This entry searches 9 crystals that contain thorium for an elastic constant C13 of 21.15 GPa within 2.00 GPa. Each candidate is calculated in turn with SevenNet-0 in SevenNet. Earlier calculations give the formation energy of each candidate, listed below.

| candidate | structure | formation energy (eV/atom) |
|---|---|---|
| ThK2F6 | P-62m | −3.60 |
| ThCo2H2 | P6/mmm | −0.24 |
| Th2BiPTe2 | P-4m2 | −1.01 |
| ThRb2F6 | P-62m | −3.58 |
| ThNi2H2 | P6/mmm | −0.42 |
| ThNa2F6 | P-62m | −3.53 |
| ThSbS | P4/nmm | −1.39 |
| ThSbTe | P4/nmm | −1.07 |
| ThCs2F6 | P-62m | −3.56 |

Earlier results for crystals that contain thorium show that those with a higher formation energy mostly have a higher elastic constant C13. This trend guides the choice of candidates, and it applies only to crystals that contain thorium.

ThSbS comes first and gives 51.67 GPa. Above target, so a lower formation energy is needed. ThNa2F6, at −3.53 eV/atom, gives 28.01 GPa. This is too high, so a crystal with a lower formation energy is next: ThK2F6, with −3.60 eV/atom. It gives 20.51 GPa. This crystal is the one sought, and the search ends after three runs.